For HfTi3O8 (Cmmm), we need the strain along [010] under uniaxial stress at which its volume per atom comes to 10.905 Å³ within 0.010 Å³. We find it with PBEsol runs in VASP. Runs can only be done at -1.5, -0.75, 0, +0.75 and +1.5 %.

First, at 0 %: 10.843 Å³. It is known that stretching a crystal usually gives it more volume. As the current value is too low, the search moves to +1.5 % and obtains 10.975 Å³. Drawing a straight line through the last two points puts the target near +0.70 %. We run the closest available setting, +0.75 %, and get 10.910 Å³. That is close enough to the target of 10.905 Å³, and the search stops here.